The question is which of 10 crystals of space group Pmma has a maximum atomic spin moment of 4.3 μB, within 0.2 μB. The maximum atomic spin moment is calculated with PBE+U in VASP 6.6.1, one candidate at a time.

Previous calculations have already provided the volume per atom of all candidates, as shown here:

```
candidate   volume per atom (Å³)
GdAl4Co                    17.27
SrLuNi2O5                  12.14
CsIn2FeF10                 15.67
EuZn4Co                    18.23
EuMnIn4                    25.03
CsScMn2F10                 14.51
EuAl3GaRh                  19.24
KCr2InF10                  13.66
KScV2F10                   13.70
Eu2Ni3Ge2                  19.44
```

What helps in picking candidates is that, for crystals of space group Pmma, earlier results mostly pair a larger volume per atom with a larger maximum atomic spin moment. The first candidate is SrLuNi2O5, and its maximum atomic spin moment comes out at 1.6 μB. To bring the value up, the next candidate needs a larger volume per atom. That is GdAl4Co, with 17.27 Å³, which gives 6.9 μB. The linear estimate through the last two runs is a volume per atom near 14.75 Å³. The best match left is CsScMn2F10, with 14.51 Å³, giving 4.0 μB. Drawing a straight line through the last two points, the target sits near a volume per atom of 14.80 Å³. The closest remaining crystal is CsIn2FeF10, at 15.67 Å³, which gives 4.4 μB. So this crystal is the one, found after four runs.